The aim is to identify the share of S replaced by Se for which WS2 (R3m) exhibits a lattice parameter c of 18.74 Å within 0.05 Å. The calculations employ PBE+D3(BJ) as implemented in VASP 6.6.1. The set of settings at which runs were possible comprises 0, 25, 50, 75 and 100 % and no others.

At 25 %, the first result is 18.41 Å. The value lies below the target. To establish the direction of change, a second run at 75 % is made, giving 18.96 Å. From a linear estimate through the last two points, the target is expected near 55 %. We therefore run at 50 %, the closest available setting, and obtain 18.75 Å. This value lies within the tolerance, and the search therefore ends after three runs.